This search looks for a band gap of 2.1 eV, within 0.1 eV, among 10 crystals of space group Cm that contain oxygen, calculating one candidate at a time with WC in SIESTA. The crystal structures were relaxed beforehand with PBEsol.

Known mean atomic masses of the candidates:

| candidate | mean atomic mass (u) |
|---|---|
| In2SiGeO7 | 40.2 |
| Ga2SiGeO7 | 32.0 |
| Al3GaO6 | 24.7 |
| Al3InO6 | 29.2 |
| Ba3TiAl2O8 | 45.8 |
| ZrTi2Pb3O9 | 63.5 |
| LuScGa2O6 | 45.5 |
| Sc2SiGeO7 | 27.5 |
| Al2SiGeO7 | 24.2 |
| Y2SiGeO7 | 35.5 |

Among crystals of space group Cm that contain oxygen, earlier results link a higher mean atomic mass to a smaller band gap in most cases. The search uses this.

For Y2SiGeO7, the first candidate, the band gap comes out as 4.5 eV. Since the result lies above the target, ZrTi2Pb3O9 comes next, with a higher mean atomic mass of 63.5 u. Its value is 2.1 eV. The search ends here. This crystal meets the target of 2.1 eV.